## Which share of Sr replaced by Ca gives SrO (rock salt) the wanted lattice parameter a

To find the share of Sr replaced by Ca that gives SrO (rock salt) a lattice parameter a of 4.8220 Å within 0.0200 Å, I ran OFR2 calculations in VASP. We can only run the calculations at 0, 25, 50, 75 and 100 %.

The first setting is 0 %. The result is 5.1374 Å. With the first run at the limit of the range giving a value that was too high, every remaining setting lies on one side of it. Next in line was 50 %, which gave 4.9746 Å. The linear estimate from the last two runs is about 97 %. The closest setting available is 100 %, giving 4.7740 Å. The target lies between the results at 50 % and 100 %, so the next run is at 75 %, between them. It gives 4.8800 Å. There is no setting that meets 4.8220 Å within the tolerance. The results for the neighbouring settings 75 % and 100 % lie on either side of it, and neither is close enough. 100 % is the closer one, at 4.7740 Å. Joining the two results with a straight line gives about 89 % for the target.